To find the strain along [010] under uniaxial stress that gives ScTaO4 (Cmmm) a volume per atom of 12.428 Å³ (within 0.020 Å³), we ran a series of SevenNet-0 calculations in SevenNet. Keep in mind that the calculations are available at -2, -1, 0, +1 and +2 % and at no other settings.

At 0 %, the result is 12.245 Å³. The current value is too low, and stretching a crystal usually gives it more volume. This points to +2 % as the next setting. The run gives 12.423 Å³. This is acceptably close to the target of 12.428 Å³, so the search is complete.